For NaMnSb (P4/nmm), which strain along [110] under uniaxial stress brings the volume per atom to 24.23 Å³, give or take 0.02 Å³? We find out by running CHGNet 0.3.0 in the chgnet package. In this set of calculations, runs are possible at -2, -1, 0, +1 and +2 % and nowhere in between.

Starting at -1 %, we obtain 24.17 Å³.

The current value is too low. From physics, stretching a crystal usually gives it more volume, so the search moves on to 0 %. The result is 24.24 Å³.

This is within the tolerance, and no further runs are needed.

If we interpolate between the runs, the value hits 24.23 Å³ exactly at roughly -0.14 %.